In this part I wanted to find out at which biaxial strain in the (0001) plane the density of CaZn2Sb2 (P-3m1) reaches 5.66 g/cm³, within 0.01 g/cm³. To answer this I ran calculations with PBEsol in the unnamed plane-wave code. Runs were possible only at -1.5, -1, -0.5 and 0 %, so I had to choose from these values.

At −1 %, where I began, the value came out as 5.63 g/cm³. The value so far was too low. Since stretching a crystal usually lowers its density, I moved to −1.5 %, which gave 5.67 g/cm³. The run at −1.5 % gave 5.67 g/cm³, which is close enough to 5.66 g/cm³. In total I needed two runs.